For Hf3NbN4 (C2/m), we look for the biaxial strain in the (010) plane that brings the mean nearest-neighbour distance to 2.199 Å, allowing a tolerance of 0.003 Å. Each run is a calculation with PBEsol in Quantum ESPRESSO. The calculations are limited to a fixed set of settings, namely -2.4, -1.2, 0, +1.2 and +2.4 %, and no values in between are available.

The first calculation is done at 0 %. It gives 2.213 Å. The value so far is too high. Since stretching a crystal usually moves its atoms apart, the next setting should lie on the side this indicates, and so we take -2.4 %, which gives 2.174 Å. A linear estimate from the last two runs puts the target at roughly -0.9 %. The nearest setting is -1.2 %, which gives 2.198 Å. That meets the tolerance, and we can stop after three runs.